# Setting the biaxial strain in the (001) plane for a target volume per atom in Al2GaInN4 (Cm)

The task is to find the biaxial strain in the (001) plane at which Al2GaInN4 (Cm) has a volume per atom of 11.97 Å³, within 0.03 Å³. Calculations with PBE, run in CP2K 2026.2, provide the answer. The available runs cover -2, -1, 0, +1 and +2 % and nothing in between.

At 0 %, the first calculation yields 12.30 Å³. So far the result is too high, and stretching a crystal usually gives it more volume. That points the search toward -2 %, where the value becomes 11.99 Å³. The value meets the target of 11.97 Å³ within the tolerance. The search is complete after two runs.